**Determination of the biaxial strain in the (001) plane at which KTaO3 (cubic perovskite) attains a specified density**

Calculations with PET-OMat-S in UPET are carried out at several values of the biaxial strain in the (001) plane until the density of KTaO3 (cubic perovskite) lies within 0.02 g/cm³ of 7.16 g/cm³. Only the settings -3, -2, -1 and 0 % may be used for the runs.

Starting at 0 %, one obtains 6.82 g/cm³.

The last value was too low, and stretching a crystal usually lowers its density. Accordingly, −1 % is tried next and yields 6.93 g/cm³.

The straight line through the two most recent results meets the target at about −3.1 %. The nearest possible setting is −3 %, and it gives 7.16 g/cm³.

That result lies within the tolerance, and the search is complete.